The mean nearest-neighbour distance of TaSiC2 (P3m1) should reach 1.9863 Å, within 0.0010 Å. The biaxial strain in the (0001) plane needed for this is found by PBE calculations in GPAW. The available settings are limited to 0, +1.5, +3 and +4.5 %.

A first run at 0 % gives 1.9702 Å. The value so far is too low. Since stretching a crystal usually moves its atoms apart, the next setting is +1.5 %, which gives 1.9800 Å. A linear estimate from the last two runs gives about +2.5 %. The closest setting available is +3 %, which yields 1.9867 Å. With the target of 1.9863 Å met within tolerance, no further run is needed. The search took three runs.